## Finding a crystal with a given volume per atom among crystals of four elements

I search 10 crystals of four elements for a volume per atom of 25.4 Å³, within 0.2 Å³, calculating each candidate in turn with MACE-MPA-0+D3(BJ) in MACE 0.3.16.

The candidates and their known mean atomic mass are as follows.

| candidate | structure | mean atomic mass (u) |
|---|---|---|
| AlInCu2O4 | Pnnm | 42 |
| Hf2SiGeO8 | I-4m2 | 49 |
| ScTiTaO6 | P4_2nm | 41 |
| BaTiAl2O6 | P4/mmm | 34 |
| CaZr3Pb2O9 | P4mm | 58 |
| BaSrZr2O6 | P4/mmm | 50 |
| KScHf2O6 | P4/mmm | 54 |
| Si3Ge6SnPb2 | P31m | 88 |
| LuNbSi2O8 | I-4m2 | 38 |
| MgZn2CdO4 | Pm | 41 |

I choose the next candidate using a trend seen earlier for crystals of four elements: where the mean atomic mass is higher, the volume per atom is mostly larger as well.

My first run is for BaSrZr2O6, and the result is 14.9 Å³. Since this falls short, the next candidate should have a higher mean atomic mass. I choose Si3Ge6SnPb2, at 88 u, and get 25.3 Å³. This is the crystal I was looking for, so the search ends here.